We want to find the biaxial strain in its plane at which SnSO4 (single layer) has an ionisation energy of 8.072 eV, allowing 0.005 eV either way. Each run is a calculation with PBEsol in VASP. Runs are available at -1, -0.5, 0, +0.5 and +1 % and at no other settings.

We start at 0 % and get 8.023 eV. We are below the target, so we need a second point to see the trend. At +1 % we get 7.953 eV. Drawing a straight line through the last two results, we expect the target near −0.70 %. We run at −0.5 %, the closest setting we can use, and get 8.056 eV. The last step went the right way but not far enough, so we go further, to −1 %. This gives 8.083 eV. No setting reaches the target within the tolerance. The target of 8.072 eV lies between the results for the neighbouring settings −1 % and −0.5 %, but neither result is close enough. The closest is −1 %, with 8.083 eV. A straight line between the two results reaches the target at about −0.80 %.